Using VASP at the PBEsol level, we searched for the strain along [0001] under uniaxial stress giving ZnBeS2 (P3m1) a basal-plane lattice thermal conductivity at 300 K of 32.07 W/(m K), within 0.20 W/(m K). The settings open to us are limited to 0, +1, +2 and +3 %.

A first calculation at 0 % yields 34.38 W/(m K). Starting from an extreme setting gave a value above the target. That leaves only the settings on one side, and +1 % comes next, at 33.40 W/(m K).

A straight line through the last two runs reaches the target at about +2.4 %. The nearest available setting is +2 %, which gives 31.94 W/(m K). This is close enough to 32.07 W/(m K), and the search ends after three runs.